For Zn3SeS2 (P3m1), the biaxial strain in the (0001) plane is sought at which the band gap equals 2.471 eV to within 0.007 eV. The calculations use HSE06@PBE in GPAW. Before these calculations, the structures were relaxed with r2SCAN, which is not the method used here. Calculations are possible at 0, +1.5, +3 and +4.5 % and at no other settings.

The search begins at 0 %, with a result of 2.495 eV. The first value, obtained at the extreme setting, exceeds the target. Only one side is left open, and the next run, with +3 %, gives 2.419 eV. The last two runs, joined by a straight line, point to about +0.9 %. At +1.5 %, the nearest setting available, the result is 2.472 eV. Since this is within the tolerance, the search is closed, having taken three runs in total.